Selecting from crystals that contain phosphorus by their density

Using r2SCAN in VASP 6.6.1, we calculate the density of 12 crystals that contain phosphorus one at a time until one comes to 4.09 g/cm³, within 0.20 g/cm³.

The mean atomic mass of each candidate is already known and is listed below.

| candidate | structure | mean atomic mass (u) |
|---|---|---|
| TaNbMo2P4 | Pmm2 | 74 |
| RbSn4P3O12 | F-43c | 42 |
| Mo3AsP2 | R32 | 71 |
| Al2GaInP4 | Cm | 45 |
| CaMgHf2P4 | P4/mmm | 68 |
| Sc2AsPO8 | I-4m2 | 27 |
| AlB5P2N4 | Cm | 17 |
| MgRh6P4 | P-6m2 | 70 |
| In2AsP | Imma | 84 |
| ZnSnAsP | R3m | 72 |
| NbPO5 | C2/c | 29 |
| Ge4P5N3 | R3 | 41 |

For crystals that contain phosphorus, earlier results suggest that the density is mostly higher where the mean atomic mass is higher. We let this guide the search.

1. Our first choice is Mo3AsP2. Its density is 7.83 g/cm³.
2. The result is above the target, so we pick a crystal with a lower mean atomic mass. NbPO5, at 29 u, gives 3.81 g/cm³.
3. To bring the result up, we choose RbSn4P3O12, whose mean atomic mass is higher at 42 u. The calculation gives 3.91 g/cm³.

So RbSn4P3O12 is the crystal we were looking for, with 3.91 g/cm³, found after three runs.